### Finding the thickness of a film with (100) faces that gives Na3VO4 (I-42m) the wanted mean nearest-neighbour distance

Question: at which thickness of a film with (100) faces does Na3VO4 (I-42m) reach a mean nearest-neighbour distance of 1.899 Å, to within 0.001 Å? The answer comes from PET-OMat-S+D3(BJ) calculations run in UPET 0.3.1. The available runs cover 5, 7.5, 10 and 12.5 Å, and nothing in between or beyond.

We start at 7.5 Å, which gives 1.914 Å. Too high so far. To see which way the value moves, we add a run at 12.5 Å, which gives 1.928 Å.

This step took the value further from the target, so the next run is at 5 Å, on the opposite side. The result is 1.900 Å. This is close enough to the target of 1.899 Å, and the search ends after three runs.